A wanted band gap among crystals that contain rubidium

Which of 13 crystals that contain rubidium has a band gap of 3.509 eV, within 0.400 eV? Candidates are calculated one by one with mBJ in VASP. All crystals were relaxed with PBE first.

For all candidates, the mean atomic mass is available beforehand:

<table>
<tr><th>candidate</th><th>structure</th><th>mean atomic mass (u)</th></tr>
<tr><td>RbMgF3</td><td>cubic perovskite</td><td>33</td></tr>
<tr><td>RbHf2AlO6</td><td>P4/mmm</td><td>57</td></tr>
<tr><td>CsRbMg2F6</td><td>P-6m2</td><td>38</td></tr>
<tr><td>CsRbSr2Cl6</td><td>Amm2</td><td>61</td></tr>
<tr><td>CsRbMg2I6</td><td>P-6m2</td><td>103</td></tr>
<tr><td>RbMg2AsS</td><td>I-4m2</td><td>48</td></tr>
<tr><td>RbZn2BO3F2</td><td>R32</td><td>35</td></tr>
<tr><td>RbNaMg2F6</td><td>P4/mmm</td><td>27</td></tr>
<tr><td>RbCd2AsSe</td><td>I-4m2</td><td>93</td></tr>
<tr><td>RbHf2AlS5O</td><td>Amm2</td><td>65</td></tr>
<tr><td>RbHf2AlS6</td><td>P4/mmm</td><td>66</td></tr>
<tr><td>Rb6AlTlO6</td><td>Cm</td><td>60</td></tr>
<tr><td>Rb3KNi2O4</td><td>Amm2</td><td>48</td></tr>
</table>

The choice rests on earlier results for crystals that contain rubidium. There, the band gap is mostly smaller where the mean atomic mass is higher.

Starting with RbHf2AlS5O gives 1.753 eV.

The last result is below the target, so the search moves to a lower mean atomic mass. RbHf2AlO6, with 57 u, gives 4.752 eV.

The last two points suggest, on a straight line, a mean atomic mass of about 60 u. With 60 u, Rb6AlTlO6 is the closest remaining choice, giving 2.861 eV.

No match was found. Given the rule that guided the search and the values found so far, the mean atomic mass of the wanted crystal should fall between 57 u and 60 u. Every untried candidate lies outside that range. The nearest value came from Rb6AlTlO6, at 2.861 eV.